Among 12 crystals that contain sodium, one with a band gap of 2.80 eV, within 0.30 eV, is wanted. Calculations with r2SCAN in GPAW 26.7.0 treat one candidate at a time. Previous calculations supply the formation energy for all candidates. They are listed below.

```
candidate     structure  formation energy (eV/atom)
BaNaHfBiO6     P4_2/mmc                     −2.4151
Na3Sb          P6_3/mmc                     −0.5709
Na4Li8HgPb3       Pm-3m                     −0.3088
NaBiO3              R-3                     −1.2877
Na4Li8Hg3Pb       Pm-3m                     −0.2245
Rb2NaScF6         Fm-3m                     −3.5871
NaLiTiCu2Se4      P-42m                     −1.0004
Na3Au             Fm-3m                     −0.1797
NaHg               Cmcm                     −0.2608
NaInTe2          I4/mcm                     −0.7440
Na2CdSiS4         I-42m                     −1.0495
Na3LuF6          P2_1/c                     −3.4976
```

Among crystals that contain sodium, a higher formation energy has in earlier results mostly gone together with a smaller band gap. The search draws on this tendency.

The first candidate is NaHg. Its band gap comes out as 0.00 eV.

This is too low, so a crystal with a lower formation energy comes next. It is NaBiO3, with a formation energy of −1.2877 eV/atom, and it gives 1.75 eV.

Since the value is too low, the next candidate should have a lower formation energy. For BaNaHfBiO6 (−2.4151 eV/atom), the result is 2.04 eV.

Too low a result points to a crystal with a lower formation energy. The choice is Na3LuF6, with −3.4976 eV/atom. It yields 6.39 eV.

After four runs, the search has not found the wanted crystal. The results and the guiding rule place its formation energy between −3.4976 eV/atom and −2.4151 eV/atom, with 2.80 eV as the aim. No untried candidate falls in this interval. The nearest value came from BaNaHfBiO6, with 2.04 eV.